**Finding the biaxial strain in the (0001) plane that gives LuYN2 (P-3m1) the wanted density**

Using VASP with PBEsol, I searched for the biaxial strain in the (0001) plane at which the density of LuYN2 (P-3m1) comes to 8.86 g/cm³, within 0.02 g/cm³. The settings we could run are -1.2, 0, +1.2 and +2.4 %. Nothing in between was computed.

Run 1 at +1.2 % comes out at 8.70 g/cm³. The value so far is too low. Since stretching a crystal usually lowers its density, the next run goes to -1.2 %, which gives 9.02 g/cm³. A linear estimate gives about 0.0 %. The closest available setting is 0 %, with 8.86 g/cm³. Close enough to the target of 8.86 g/cm³. Done after three runs.